Searching crystals that contain germanium for a target density

We look for a crystal among 13 crystals that contain germanium with a density of 7.66 g/cm³. A result within 0.30 g/cm³ counts. Each candidate is calculated on its own with SevenNet-l3i5 in SevenNet 0.13.0. Below is the known mean atomic mass for each candidate.

```
candidate      structure  mean atomic mass (u)
Mo3Ge              Pm-3n                 90.12
NiIrSiGe          Pmn2_1                 87.91
SiGe            wurtzite                 50.36
Ca6GeSnO2         P4/mmm                 46.38
Ti4Ni4PtSiGe2         Pm                 66.22
Ni2SiGe           Pmc2_1                 54.53
SiGe                  Pm                 50.36
TiPd4Ge            P-6m2                 91.03
CsRbGeF6           F-43m                 45.00
NiPd2RuGe2         P-6m2                 86.31
SiGe5              I-4m2                 65.21
HfGeO4           P-42_1m                 52.52
SiGeN2O             P2_1                 28.95
```

For crystals that contain germanium, earlier results show that the mean atomic mass and the density mostly rise together. So a higher mean atomic mass points to a higher density. I chose candidates with this in mind.

The search begins with NiPd2RuGe2. Its density is 10.21 g/cm³. The value is too high, so the next crystal needs a lower mean atomic mass. We try Ti4Ni4PtSiGe2 (66.22 u) and get 7.84 g/cm³. This result is within the tolerance, so the search is over. This is the crystal we wanted.